## Tuning the transverse strain of Hf3PbSe8 (Cmmm) by strain along [010] under uniaxial stress

To find the strain along [010] under uniaxial stress at which the transverse strain of Hf3PbSe8 (Cmmm) comes to -0.26 % within 0.03 %, we ran SevenNet-l3i5 calculations in SevenNet. The possible settings were -1.5, -0.75, +0.75 and +1.5 %, and runs were restricted to these.

The first run, at -1.5 %, gave 0.33 %. Because a crystal that is stretched in one direction usually shrinks across it and the last result was too high, the next setting followed directly: +0.75 %. Its run gave -0.15 %. A linear estimate from the last two runs gave about +1.27 %. At +1.5 %, the nearest available setting, the result was -0.28 %. This was within the tolerance, so the search ended after three runs.

The table below lists every run in the order it was carried out.

| strain (%) | transverse strain (%) |
|---|---|
| -1.5 | 0.33 |
| 0.75 | -0.15 |
| 1.5 | -0.28 |